In this part we want to find the biaxial strain in the (0001) plane at which the band gap of Si3N4 (P31c) reaches 4.584 eV, within 0.020 eV. To answer this we ran calculations with PBE in Quantum ESPRESSO 7.5. Only the settings -1, -0.5, 0, +0.5 and +1 % were possible for the runs.

The run at +1 % comes out at 4.490 eV. The value from the first run, at the extreme setting, was too low. With only one direction left to go, we moved on to 0 %. This run gave 4.685 eV. A linear estimate based on the last two runs gives about +0.52 %. We ran +0.5 %, as close to that as possible, and obtained 4.587 eV. We stopped here, since this result is within the tolerance. In total the search took three runs.

Below is a table of all the runs mentioned above, kept in the order in which they were run.

| strain (%) | band gap (eV) |
|---|---|
| 1 | 4.490 |
| 0 | 4.685 |
| 0.5 | 4.587 |